The question is which of 10 crystals of space group P3m1 has a minimum direct gap of 3.0 eV, within 0.1 eV. I calculated the minimum direct gap with PBE+SOC in GPAW, one candidate at a time. The structures themselves come from an earlier relaxation with PBEsol, not with the method used here. Known mean atomic mass for all candidates:

| candidate | mean atomic mass (u) |
|---|---|
| Y2GaN3 | 48 |
| Al3SbAs2 | 59 |
| GaAlN2 | 31 |
| Al2GaN3 | 28 |
| Al2BN3 | 18 |
| CdZnS2 | 60 |
| B3Sb2P | 51 |
| Zn3Te2Se | 88 |
| Cu4BrCl3 | 55 |
| GaInAsP | 73 |

What helps here is that, in earlier results for crystals of space group P3m1, a higher mean atomic mass has mostly come with a smaller minimum direct gap. So the mean atomic mass can guide which one to check. Starting with B3Sb2P, the calculated minimum direct gap is 0.9 eV. The value falls short, so the search moves to a lower mean atomic mass. Al2BN3, with 18 u, comes out at 4.1 eV. Going by a straight line through the last two results, the target sits at roughly 29 u in mean atomic mass. Next is Al2GaN3 (28 u), the closest match left, at 3.1 eV. This one meets the target of 3.0 eV, so the search ends here after three runs.